The target was a mean nearest-neighbour distance of 1.954 Å, within 0.020 Å, among 14 crystals of four elements. Calculations used PBEsol in VASP 6.6.1, one candidate at a time.

Each candidate's mean atomic mass was available in advance and is tabulated here.

```
candidate    structure  mean atomic mass (u)
NbFeCo3Cu3       P-4m2                 64.52
Co2PdPt3Si3       Amm2                 99.31
Ca4BiAsO          Cmcm                 65.74
GaCdPd10As2       Pmmm                 99.73
Hf2SiSnO8         Pmmm                 52.65
ZnAl4CdO8         Amm2                 29.55
GaCdAsSe           R3m                 84.01
LuGa2InO6        P-3m1                 52.52
Mg2ZnCuO4       P4/mmm                 30.19
CrWSbO          P4/nmm                 93.40
Al3Ga3InP7          Cm                 44.41
ZnAg2SiO4           Pc                 46.65
Ni5PtSi4Ge2         Pm                 62.18
LuScTa2O8           P2                 59.15
```

Earlier data on crystals of four elements linked a higher mean atomic mass with a larger mean nearest-neighbour distance in most cases. This relation, limited to crystals of four elements, directed the search.

First, ZnAg2SiO4 was calculated. Its mean nearest-neighbour distance came out as 1.843 Å.

Too low. A higher mean atomic mass was sought, and LuScTa2O8, at 59.15 u, gave 1.962 Å.

This crystal met the target, so the search stopped here.